AM05 calculations in VASP 6.6.1 are used to find at which share of Si replaced by Ge the Debye temperature of Si (diamond) equals 632 K, within 10 K. The accessible settings are limited to 0, 12.5, 62.5, 87.5 and 100 %, and no intermediate values can be run.

A first run at 62.5 % yields 422 K. This is too low, and one run does not show which way to go, so a second run is made at 100 %. It gives 347 K.

This moved away from the target, so 12.5 %, on the other side, is tried next and gives 568 K. A run further on, at 0 %, follows because the last step went the right way but stopped short. It gives 627 K. The search is complete, since this value is within the tolerance.